Calculations with PBEsol in Quantum ESPRESSO were used to determine the biaxial strain in the (001) plane at which the bulk modulus of Zn2TeS (P-4m2) reaches 54.15 GPa, within 0.40 GPa. No settings other than 0, +1.2, +2.4 and +3.6 % were considered in the calculations.

A first run is made at +1.2 %. It gives 59.52 GPa. The value is too high. Since one run does not show which way to go, a second run is made at +3.6 %. It gives 54.13 GPa. The target 54.15 GPa is thereby reached within the tolerance, and no further runs were made.